Calculations with vdW-DF in SIESTA 5.4.2 are used to find the biaxial strain in the (0001) plane at which CdIr4 (R-3m) attains an in-plane stress of 3.0 GPa, to within 0.7 GPa. Runs can be carried out at -1.5, -0.75, +0.75 and +1.5 %, and at no other setting.

The opening run is made at -1.5 % and gives -8.1 GPa. Physical reasoning fixes the next step. The present value is too low, and more stretching needs more tensile stress, so the search continues with +0.75 %, giving 3.5 GPa. The target of 3.0 GPa is thereby met within the tolerance, and the search ends after two runs.